To find the biaxial strain in the (001) plane at which CoNi2PdSi4 (Pm) has an in-plane stress of 8.269 GPa (within 0.900 GPa), I did a series of r2SCAN runs with VASP. We can run at -3, -1.5, +1.5 and +3 %, but not at anything in between or beyond those.

To begin with I did a run at -1.5 % and got -4.927 GPa.

So far the value had come out too low. As more stretching needs more tensile stress, the sensible next step was +3 %, and that run gave 8.181 GPa.

That falls within the tolerance, so no further runs were needed.